We now seek, among 12 crystals that contain aluminium, a crystal with a maximum zone-centre phonon frequency without LO shift of 406.99 cm⁻¹, allowing 20.00 cm⁻¹. The maximum zone-centre phonon frequency without LO shift is obtained with PBE in Quantum ESPRESSO for one candidate after another. The table below lists the mean nearest-neighbour distance of each candidate, as known from earlier calculations.

```json
[
  {"candidate": "AlInO3 (C2/m)", "mean nearest-neighbour distance (Å)": 1.856},
  {"candidate": "Al3GaAs2P2 (Pmm2)", "mean nearest-neighbour distance (Å)": 2.418},
  {"candidate": "AlCl3 (R-3c)", "mean nearest-neighbour distance (Å)": 2.362},
  {"candidate": "AlGaSbAs (R3m)", "mean nearest-neighbour distance (Å)": 2.542},
  {"candidate": "Al2InAs2P (Imm2)", "mean nearest-neighbour distance (Å)": 2.445},
  {"candidate": "Al2O3 (R3m)", "mean nearest-neighbour distance (Å)": 1.886},
  {"candidate": "HfAl2PbO6 (P4/mmm)", "mean nearest-neighbour distance (Å)": 2.002},
  {"candidate": "AlInHgO4 (R3m)", "mean nearest-neighbour distance (Å)": 2.019},
  {"candidate": "AlAg (CsCl type)", "mean nearest-neighbour distance (Å)": 2.804},
  {"candidate": "YAlN2 (I4_1/amd)", "mean nearest-neighbour distance (Å)": 2.048},
  {"candidate": "LaAlO3 (cubic perovskite)", "mean nearest-neighbour distance (Å)": 2.067},
  {"candidate": "Al2PN (R3m)", "mean nearest-neighbour distance (Å)": 2.060}
]
```

Earlier results for crystals that contain aluminium show that those with a larger mean nearest-neighbour distance mostly have a lower maximum zone-centre phonon frequency without LO shift. This guides the choice of the next candidate.

First we calculate LaAlO3, which gives 640.70 cm⁻¹. The result lies above the target. We therefore turn to a crystal with a larger mean nearest-neighbour distance, namely Al3GaAs2P2 (2.418 Å), and obtain 432.34 cm⁻¹. A straight line through the last two points meets the target at a mean nearest-neighbour distance of about 2.461 Å. The nearest candidate left, Al2InAs2P with 2.445 Å, gives 414.07 cm⁻¹. The result meets the target of 406.99 cm⁻¹ within the tolerance, and this crystal is the one sought.